This page records a search among 9 crystals that contain aluminium for an effective hole mass of 0.75 mₑ (tolerance 0.02 mₑ). Each candidate was calculated individually with HSE06 as implemented in the unnamed plane-wave code. The table below gives, for each candidate, the band gap obtained in earlier calculations.

| candidate | structure | band gap (eV) |
|---|---|---|
| AlGaCu2Te2Se2 | C2 | 1.545 |
| Al2Cu2Te3S | C2 | 2.098 |
| AlCu2BSe4 | I-4 | 2.648 |
| LaLuAl2O6 | P4/mmm | 4.726 |
| Al5InP6 | C222 | 2.300 |
| Al3AgP2Te2 | P-4m2 | 1.245 |
| ZnAl2SiAs4 | I-42m | 1.961 |
| Zn2AlAgTe4 | I-42m | 1.979 |
| LaLu3Al4O12 | Im-3m | 4.724 |

For crystals that contain aluminium, earlier results indicate that the effective hole mass is mostly larger where the band gap is larger. The choice of candidates follows this tendency.

The value obtained for Al3AgP2Te2, the starting candidate, is 0.61 mₑ. To raise the result, a candidate with a larger band gap is needed. Al2Cu2Te3S, at 2.098 eV, gives 0.35 mₑ. With Al2Cu2Te3S, the result departed from the target despite the rule of thumb. Other factors besides the band gap evidently play a part, and the search goes on. To raise the result, a candidate with a larger band gap is needed. LaLu3Al4O12, at 4.724 eV, gives 0.75 mₑ. This is the crystal that was looked for, and the search concludes after three runs.